**The minimum direct gap of MgSn2O3 (single layer) as a function of strain along a shortest lattice vector under uniaxial stress**

We ask at which strain along a shortest lattice vector under uniaxial stress the minimum direct gap of MgSn2O3 (single layer) reaches 2.354 eV, within 0.006 eV, and answer with LDA calculations in Quantum ESPRESSO 7.5. Runs are available at 0, +1, +2 and +4 % and at no other setting.

A first calculation at 0 % gives 2.298 eV.

With the first run at an end setting already too low, the search continues in the one direction left open. It tries +1 % and obtains 2.328 eV.

The last two runs define a straight line that hits the target at about +1.9 %. We calculate at the nearest available setting, +2 %, which gives 2.357 eV.

The value is close enough to the target, so the search concludes after three runs.